### Finding a crystal with a set ionisation energy among films with (110) faces

Using AM05 in SIESTA 5.4.2, we calculate the ionisation energy of 8 films with (110) faces one by one until a value of 4.49 eV, within 0.05 eV, turns up. Before these calculations, the structures were relaxed with PBE. For each candidate, the band gap from earlier calculations is listed here.

| candidate | crystal structure | film | band gap (eV) |
|---|---|---|---|
| GaAgSe2(110) | I-42d | 6.4 Å | 1.63 |
| GePb(110) | zinc blende | 4.6 Å | 0.41 |
| SiO2(110) | I-4 | 12.5 Å | 3.89 |
| Ge(110) | diamond | 6.1 Å, H-capped | 1.23 |
| MgO(110) | zinc blende | 8.2 Å | 2.80 |
| GeSn(110) | zinc blende | 6.6 Å, H-capped | 1.01 |
| ZnSe(110) | zinc blende | 10.1 Å | 1.94 |
| InCuSe2(110) | I-42d | 4.2 Å | 1.36 |

Among films with (110) faces, a larger band gap has mostly gone with a higher ionisation energy in earlier results, and this guides which candidate we try.

We start with GaAgSe2(110). Its ionisation energy comes out as 5.72 eV. That result is too high, so a crystal with a smaller band gap comes next: GePb(110), whose band gap is 0.41 eV. It gives 4.23 eV. A straight line through the last two results puts the target at a band gap of about 0.62 eV. Of the remaining candidates, GeSn(110) comes closest, with 1.01 eV, and gives 4.53 eV. The result is close enough to 4.49 eV, so we have found the crystal we were after.